Which of 12 crystals of the WC type has a maximum zone-centre phonon frequency without LO shift of 221 cm⁻¹, within 8 cm⁻¹? We calculate the maximum zone-centre phonon frequency without LO shift with PBEsol in the unnamed code, one candidate at a time. The mean nearest-neighbour distance of each candidate is known from earlier calculations and is listed below.

| candidate | mean nearest-neighbour distance (Å) |
|---|---|
| HfSe | 2.694 |
| ZrTe | 2.893 |
| NbP | 2.524 |
| MoN | 2.166 |
| RuSi | 2.457 |
| GaAg | 2.767 |
| TiSe | 2.569 |
| CuIr | 2.628 |
| AgPt | 2.766 |
| ZrSe | 2.719 |
| CoPt | 2.612 |
| InAg | 2.919 |

Earlier results for crystals of the WC type show that those with a larger mean nearest-neighbour distance mostly have a lower maximum zone-centre phonon frequency without LO shift. We use this to guide the choice of the next candidate.

First, we calculate GaAg. The result is 186 cm⁻¹.

That is too low. Moving to a smaller mean nearest-neighbour distance, we take HfSe, whose mean nearest-neighbour distance is 2.694 Å. Its result is 218 cm⁻¹.

With a result this close to 221 cm⁻¹, this crystal is the answer, found after two runs.